Search among crystals of space group Amm2 for a crystal with a specified minimum direct gap

Among 10 crystals of space group Amm2, the aim was to find one with a minimum direct gap of 2.144 eV within 0.100 eV. The minimum direct gap was calculated for one candidate at a time with PBE in Quantum ESPRESSO. All crystal structures had been relaxed with r2SCAN before these calculations. The following table gives the mean atomic mass of each candidate, which was available beforehand.

| candidate | mean atomic mass (u) |
|---|---|
| Ba2NbBiO6 | 67.25 |
| Sc2AlIn3N6 | 45.45 |
| KScSn2O6 | 41.75 |
| CsPbIBr2 | 125.36 |
| KScHf2O6 | 53.70 |
| CsGeIBr2 | 98.45 |
| Zr3HfO8 | 48.35 |
| NaLaZr2O6 | 44.03 |
| Y2AlIn3N6 | 52.77 |
| Sr3ZrHfTiO9 | 48.30 |

For crystals of space group Amm2, previous results indicated that a higher mean atomic mass was mostly accompanied by a smaller minimum direct gap. This trend was used to choose the next candidate.

The first candidate was Ba2NbBiO6, for which the minimum direct gap came out as 0.918 eV.

The result was too low, so a crystal with a lower mean atomic mass was chosen next: KScSn2O6, with a mean atomic mass of 41.75 u. It gave 2.099 eV.

This matched the target of 2.144 eV within the tolerance, so this crystal was the one being looked for.